We searched for the pressure that brought the maximum zone-centre phonon frequency without LO shift of Ge (diamond) to 324.1 cm⁻¹, within 2.0 cm⁻¹, using PET-MAD-S 1.6 calculations performed with UPET 0.3.1. The grid of settings comprised 0, 2, 4 and 8 GPa only.

A first calculation was made at 0 GPa and gave 285.6 cm⁻¹. The starting run was made at the end of the available range, and its value was too low. Only settings on one side were left, and 4 GPa was tried next. It gave 306.7 cm⁻¹. From the last two points, a linear estimate put the target at roughly 7.3 GPa. The closest setting, 8 GPa, was used next and gave 324.5 cm⁻¹. The result met the target of 324.1 cm⁻¹ within the tolerance, so no further runs were made.